## Matching a required ionisation energy within a set of films with (100) faces

Calculations with r2SCAN in GPAW were run one candidate at a time to find which of 11 films with (100) faces gives an ionisation energy of 5.16 eV within 0.10 eV. From earlier calculations, the band gap was available for every candidate:

| candidate | crystal structure | film | band gap (eV) |
|---|---|---|---|
| Al4InSb4P(100) | I-4 | 9.6 Å | 0.66 |
| Si3Ge(100) | Pmn2_1 | 3.9 Å, H-capped | 3.21 |
| GaAlAs2(100) | Pmn2_1 | 8.0 Å | 1.43 |
| Si3Sn(100) | P2/m | 22.8 Å, H-capped | 0.48 |
| Al3As2P(100) | I-4m2 | 10.0 Å | 1.20 |
| AlIn2SbAs2(100) | Imm2 | 8.5 Å | 1.27 |
| AlIn2Sb3(100) | I-4m2 | 9.1 Å | 1.00 |
| Sn3TeSe2(100) | Immm | 4.4 Å | 0.93 |
| SiGeO4(100) | Cmmm | 9.1 Å | 3.37 |
| SiO2(100) | P4_12_12 | 7.6 Å | 6.58 |
| HfNbNO3(100) | P2_1 | 5.0 Å | 2.71 |

Earlier results for films with (100) faces showed that those with a larger band gap mostly had a higher ionisation energy. This trend was used to choose the next candidate.

Sn3TeSe2(100) was calculated first. Its ionisation energy came out at 4.58 eV. With the result too low, the search moved to a larger band gap: GaAlAs2(100) (1.43 eV), which gave 5.47 eV. By linear estimate, the target corresponded to a band gap of about 1.26 eV. AlIn2SbAs2(100) was the closest remaining match at 1.27 eV and gave 5.10 eV. This crystal fulfilled the target, 5.16 eV, and the search ended after three runs.